### Search among crystals of three elements for a given Debye temperature

A crystal with a Debye temperature of 405.3 K (tolerance 3.0 K) is sought among 15 crystals of three elements. Each candidate is calculated in turn, using MEAM in LAMMPS 22 Jul 2025. Already available for all candidates is the mean atomic mass:

| candidate | mean atomic mass (u) |
|---|---|
| Mn3Co2Ni7 (P2/m) | 57.8 |
| MnFeNi6 (Fm-3m) | 57.9 |
| MnFe2Ni5 (C222) | 57.5 |
| MnFe2Co3 (Cmmm) | 57.2 |
| Mn2FeCo5 (I4/mmm) | 57.5 |
| Fe3CoNi2 (P4/mmm) | 57.3 |
| Fe2Co7Ni (P3m1) | 58.3 |
| Fe2Co2Ni (C2/m) | 57.6 |
| MnFe2Ni9 (Cmmm) | 57.9 |
| Fe2CoNi5 (Pmmm) | 58.0 |
| Fe4CoNi3 (P4mm) | 57.3 |
| Mn2CoNi (Pmmm) | 56.9 |
| Fe2CoNi (P4mm) | 57.3 |
| Fe9Co5Ni2 (P4/mmm) | 57.2 |
| FeCoNi2 (Pmm2) | 58.0 |

For crystals of three elements, a higher mean atomic mass has mostly been found together with a higher Debye temperature in earlier results. The next candidate was selected on this basis.

The search begins with MnFe2Ni5, which gives 437.6 K.

To bring the value down, MnFe2Co3 is calculated (mean atomic mass 57.2 u, lower): 428.1 K.

The value exceeds the target. A lower mean atomic mass is chosen, that of Mn2CoNi (56.9 u), giving 406.4 K.

This crystal is the one sought, and the search ends here.